The strain normal to the plane of WS2 (P6_3/mmc) depends on the biaxial strain in the (0001) plane. The aim is a value of 0.64 %, within 0.07 %. The runs use GFN1-xTB in tblite. Calculations are available only at -2, -1, +1 and +2 %.

The search starts at +2 %. The result is -0.72 %. A result that is too low calls for a change of setting. The change is chosen because a crystal that is stretched in a plane usually gets thinner across it. -1 % is taken next. It yields 0.36 %. A linear estimate from the last two runs puts the target near -1.8 %. The closest setting that can be used is -2 %. The run there gives 0.69 %. The target of 0.64 % is reached within the tolerance. The search ends after three runs.